Identification of a crystal with a specified elastic constant C11 among crystals that contain chlorine

For 11 crystals that contain chlorine, the task is to find one whose elastic constant C11 equals 187 GPa within 6 GPa, by calculating the elastic constant C11 of single candidates in SIESTA with LDA.

Values of mean nearest-neighbour distance from earlier calculations are given for all candidates in the following table.

```
candidate         structure  mean nearest-neighbour distance (Å)
BaCl2              fluorite                                3.098
CsCdCl3    cubic perovskite                                2.781
Ni2NCl                P-4m2                                1.940
LiCl              rock salt                                2.488
Zn3CdCl8               R-3m                                2.461
Pd2NCl                P-4m2                                2.099
TiSnCl6               Fm-3m                                2.366
Mg2BrCl3               P3m1                                2.519
Sn2SbCl               P-6m2                                3.061
Hf2BrN2Cl               R3m                                2.314
MgCl2             CdI2 type                                2.487
```

Among crystals that contain chlorine, a larger mean nearest-neighbour distance has mostly been found together with a lower elastic constant C11 in earlier results, and the search is guided accordingly.

1. Starting with TiSnCl6, a value of 96 GPa was obtained.
2. Being below the target, the result points to a smaller mean nearest-neighbour distance. For Ni2NCl (mean nearest-neighbour distance 1.940 Å), the calculation gave 220 GPa.
3. A linear estimate from the last two points places the target near a mean nearest-neighbour distance of 2.053 Å. The closest remaining candidate is Pd2NCl, at 2.099 Å, which yielded 201 GPa.
4. Joining the last two results by a straight line, the target corresponds to a mean nearest-neighbour distance of approximately 2.216 Å. The calculation for Hf2BrN2Cl, the nearest remaining candidate at 2.314 Å, gave 198 GPa.

The range from 2.314 Å to 2.366 Å is indicated for the mean nearest-neighbour distance of the wanted crystal by the results so far and by the rule used to guide the search. No untried candidate is found in that range, so the search is closed without a result. The closest value obtained was that of Hf2BrN2Cl, 198 GPa.